This section locates, by HSE06 calculations in VASP, the biaxial strain in the (100) plane for which the mean nearest-neighbour distance of AlAgS2 (I-42d) equals 2.338 Å within 0.001 Å. Calculations are available only at -2, -1, 0, +1 and +2 %.

At -2 %, the first calculation yields 2.327 Å. The value so far is too low. Since stretching a crystal usually moves its atoms apart, the next run used -1 %, which gave 2.333 Å.

Drawing a straight line through the last two results gives about -0.2 % for the target. At 0 %, the nearest setting available, the result is 2.338 Å. The result meets the target of 2.338 Å within the tolerance, ending the search after three runs.